Calculations with PBEsol in VASP are used to find the strain along [0001] under uniaxial stress that brings the Fermi velocity of MnFe3 (R-3m) to 2.636 ×10⁵ m/s within 0.009 ×10⁵ m/s. Only the following settings can be evaluated: -1.2, 0, +1.2 and +2.4 %.

The starting point is 0 %. The result there is 2.746 ×10⁵ m/s. Since the result exceeds the target and the direction is not yet known, a further run is made at +1.2 %, giving 2.682 ×10⁵ m/s. Drawing a straight line through the two most recent results gives an estimate of about +2.1 %. At +2.4 %, the nearest setting available, the value is 2.634 ×10⁵ m/s. The result agrees with the target of 2.636 ×10⁵ m/s within the tolerance, so no further runs are needed.